Crystals of three elements screened for minimum direct gap

We calculate the minimum direct gap of 9 crystals of three elements one after the other with revTPSS in VASP, until a value lies within 0.1 eV of 3.6 eV.

The candidates and their mean nearest-neighbour distances, as obtained in earlier calculations, are as follows.

| candidate | structure | mean nearest-neighbour distance (Å) |
|---|---|---|
| K3NbO8 | I-42m | 1.862 |
| SnPb4Te5 | I4/mmm | 3.211 |
| Ca3BiN | Pm-3m | 2.655 |
| PbSb2O6 | P-31m | 2.074 |
| Si2SnO6 | C2 | 1.668 |
| Tl3SbBr6 | Fm-3m | 3.087 |
| Sr3SbAs | Pm-3m | 3.154 |
| BeSnAs2 | R3m | 2.391 |
| Sc3GaN4 | P-43m | 2.047 |

Earlier results for crystals of three elements show that those with a larger mean nearest-neighbour distance mostly have a smaller minimum direct gap. This guides the choice of candidates. For Sc3GaN4, the first candidate, the minimum direct gap comes out at 1.9 eV. Since the value is below the target, the next candidate has a smaller mean nearest-neighbour distance: Si2SnO6 at 1.668 Å, giving 3.6 eV. This crystal meets the target of 3.6 eV, and the search stops here.